This section determines the biaxial strain in the (001) plane at which the band gap of SnO2 (rutile) equals 3.03 eV to within 0.02 eV, using HSE06+D3(BJ) calculations in VASP. The calculations were performed on structures relaxed beforehand with PBEsol. Calculations can be carried out only at -3, -2, -1 and 0 %.

A first calculation at 0 % gives 2.76 eV.

The search began at an extreme of the available settings. The value obtained there was too low, which leaves only settings on one side. Of these, -2 % is taken next and gives 2.97 eV.

From a linear estimate based on the last two runs, the target lies at about -2.6 %. The next run is therefore made at -3 %, the nearest available setting, and gives 3.07 eV.

No available setting meets the tolerance. The neighbouring settings -3 % and -2 % bracket the target of 3.03 eV, and of these -3 % comes closest, with 3.07 eV. Interpolating linearly between them gives an estimate of about -2.6 %.